The problem is to find which of 14 crystals of two elements has a Young's modulus of 29 GPa, within 6 GPa. The Young's modulus is calculated with PBE+D4 in CP2K, for one candidate at a time.

Earlier work has established the volume per atom of all candidates. The values are as follows.

| candidate | structure | volume per atom (Å³) |
|---|---|---|
| CuCl | wurtzite | 19.17 |
| CdSe | wurtzite | 28.92 |
| LaSb | rock salt | 34.09 |
| InP | wurtzite | 25.77 |
| MgH2 | rutile | 9.99 |
| InN | rock salt | 12.88 |
| MgTe | NiAs type | 26.26 |
| LaN | rock salt | 18.47 |
| CdTe | zinc blende | 35.14 |
| InN | zinc blende | 15.93 |
| BaSr | CsCl type | 59.86 |
| GaSb | zinc blende | 28.87 |
| Li2Se | antifluorite | 17.46 |
| CdS | zinc blende | 25.58 |

The choice is guided by a tendency seen in earlier results for crystals of two elements: a larger volume per atom mostly goes with a lower Young's modulus.

We begin with MgH2, for which the calculation gives 85 GPa. As the result is too high, we proceed to CuCl, whose volume per atom of 19.17 Å³ is larger. The calculation gives 28 GPa. This meets the requirement, and the search is complete after two runs.